Calculations with PBEsol in the unnamed plane-wave code are carried out at several values of the biaxial strain in the (0001) plane until the maximum zone-centre phonon frequency without LO shift of LiNbO3 (R-3) lies within 2.00 cm⁻¹ of 763.23 cm⁻¹. Runs can be performed only at -2.4, -1.2, 0, +1.2 and +2.4 %.

Starting at 0 %, one obtains 773.68 cm⁻¹. This is too high, and a single run cannot show which way to move, so a second run is made at -1.2 %. It gives 784.35 cm⁻¹. From the last two runs, a linear estimate puts the target at about +1.2 %. At +1.2 %, the nearest setting to this, the result is 763.40 cm⁻¹. The result meets the target within the tolerance, and the search stops here, after three runs.